## Searching crystals of three elements for a target mean nearest-neighbour distance

Using PET-MAD-S 1.6 in UPET, the mean nearest-neighbour distance is calculated candidate by candidate until one of the 9 crystals of three elements comes within 0.03 Å of 2.44 Å. The following table lists the known mean atomic mass of each candidate.

```
candidate         mean atomic mass (u)
Cd4Te3Se (R3m)                     114
NaLiGa8 (C2/m)                      59
Ti3GeO8 (P-4m2)                     29
TaAsO5 (Pnma)                       48
ZrTiSi2 (P2_1/m)                    49
InCu2Au (P4/mmm)                   110
Cs2GeF6 (Fm-3m)                     50
TaNbB2 (Amm2)                       74
MgHfHg6 (P-6m2)                    176
```

Guided by earlier results for crystals of three elements, the search assumes that a higher mean atomic mass mostly means a larger mean nearest-neighbour distance. For Ti3GeO8, the first candidate, the result is 1.91 Å. Too low. The search turns to TaNbB2, whose mean atomic mass of 74 u is higher, and finds 2.15 Å. By a linear estimate from the last two results, the target corresponds to a mean atomic mass of about 128 u. Among those left, Cd4Te3Se is nearest with 114 u. It gives 2.77 Å. Following a straight line through the previous two results, a mean atomic mass of about 93 u should hit the target. The candidate nearest to that is InCu2Au (110 u), giving 2.76 Å. After four runs, the search ends without a match. Judging from the computed results and the search rule, the mean atomic mass of the wanted crystal is expected to lie between 74 u and 110 u. No remaining candidate has a mean atomic mass in that interval. The closest result was that of TaNbB2, with 2.15 Å.